### Change in volume per atom of Cu3Au (Cu3Au type) as a function of pressure

r2SCAN calculations in VASP locate the pressure that gives Cu3Au (Cu3Au type) a change in volume per atom of -4.480 %, within 0.300 %. The setup permits calculations at 4, 8, 12 and 16 GPa and at no other settings.

Starting at 4 GPa, the result is -2.272 %. The search opens at the extreme end of the range, and the result there is too high. That leaves settings on one side only. We run 12 GPa next and obtain -6.071 %. The linear estimate from the last two runs puts the target near 8.6 GPa. We run the closest setting, 8 GPa, and get -4.278 %. This is close enough to -4.480 % to meet the tolerance, so no further runs follow.